Search of films with (10-10) faces for a set value of electron affinity

The aim is to find which of 16 films with (10-10) faces has an electron affinity of 1.574 eV, to within 0.100 eV. The electron affinity is calculated with HSE06@PBE in GPAW, one candidate at a time. Before these calculations, the crystal structures were relaxed with PBE.

Previous calculations give the band gap for each of the candidates. These values are set out in the table that follows.

| candidate | crystal structure | film | band gap (eV) |
|---|---|---|---|
| GeC(10-10) | wurtzite | 11.3 Å, H-capped | 3.473 |
| AlN(10-10) | wurtzite | 10.8 Å | 3.857 |
| BaLiBi(10-10) | P-62m | 21.8 Å | 0.974 |
| InAs(10-10) | – | 8 Å, As at the surface | 1.278 |
| MgZnO2(10-10) | R-3m | 4.4 Å | 2.502 |
| Zn4SeS3(10-10) | – | 13 Å, Se at the surface | 2.722 |
| MgS(10-10) | P6_3mc | 10.5 Å | 1.362 |
| NaS(10-10) | P-62m | 11.1 Å | 1.440 |
| SiC(10-10) | wurtzite | 8.0 Å, H-capped | 3.987 |
| LiCl(10-10) | – | 14 Å, Cl at the surface | 7.056 |
| Al5GaAs6(10-10) | P31m | 6.1 Å | 1.552 |
| ZnTe(10-10) | wurtzite | 7.5 Å | 2.543 |
| LiMgP(10-10) | P-62m | 17.0 Å | 1.143 |
| SiGe(10-10) | R-3m | 3.4 Å, H-capped | 3.068 |
| InP(10-10) | wurtzite | 3.6 Å | 2.328 |
| In2AsN(10-10) | – | 8 Å, N at the surface | 0.578 |

The choice is guided by earlier results for films with (10-10) faces: within that group, those with a larger band gap mostly show a smaller electron affinity.

For MgZnO2(10-10), the first candidate, the electron affinity comes out at 3.099 eV. The result is above the target, which points to a crystal with a larger band gap. AlN(10-10), whose band gap is 3.857 eV, gives 2.693 eV. This is too high, so the next candidate has a larger band gap: LiCl(10-10), with 7.056 eV. It gives 1.476 eV. Being within the tolerance, this crystal satisfies the search, and no further candidates are examined.